## The search for a given longitudinal speed of sound among crystals that contain carbon

Calculations with PET-OMat-S in UPET are used to find, among 14 crystals that contain carbon, a crystal with a longitudinal speed of sound of 6.381 km/s, within 0.200 km/s. The candidates are treated one at a time.

The following table lists the known mean atomic mass of each candidate.

```json
[
  {"candidate": "Hf5PCN3 (Cm)", "mean atomic mass (u)": 97.75},
  {"candidate": "TaW2Mo2C5 (P-6m2)", "mean atomic mass (u)": 80.06},
  {"candidate": "HfTa3C4 (P4/mmm)", "mean atomic mass (u)": 96.17},
  {"candidate": "Ti3CrCN3 (Pm)", "mean atomic mass (u)": 31.20},
  {"candidate": "TaMoCN (Pmm2)", "mean atomic mass (u)": 75.73},
  {"candidate": "SiC (NiAs type)", "mean atomic mass (u)": 20.05},
  {"candidate": "ZrNbC2 (P-3m1)", "mean atomic mass (u)": 52.04},
  {"candidate": "TaNbC2 (P-6m2)", "mean atomic mass (u)": 74.47},
  {"candidate": "MoSiC2 (P6_3mc)", "mean atomic mass (u)": 37.01},
  {"candidate": "Si4GeC (P3m1)", "mean atomic mass (u)": 32.83},
  {"candidate": "Hf2TaW2C5 (C2/m)", "mean atomic mass (u)": 96.57},
  {"candidate": "Hf8C5N (C222)", "mean atomic mass (u)": 107.28},
  {"candidate": "V2AlC (R3m)", "mean atomic mass (u)": 35.22},
  {"candidate": "TaNb2CN2 (P3m1)", "mean atomic mass (u)": 67.80}
]
```

As earlier results for crystals that contain carbon show, those with a higher mean atomic mass mostly have a lower longitudinal speed of sound, and this relationship informs the order in which candidates are examined.

The first candidate is SiC, with a longitudinal speed of sound of 10.498 km/s. Since the result exceeds the target, the next candidate is chosen with a higher mean atomic mass. This is Hf8C5N, with a mean atomic mass of 107.28 u, and its calculation yields 5.362 km/s. Linear estimation from the two latest results indicates a mean atomic mass of about 89.97 u. Of those remaining, HfTa3C4 (96.17 u) is the nearest, and it gives 6.235 km/s. The deviation from the target lies within the tolerance. This crystal is accordingly the one sought, found after three runs.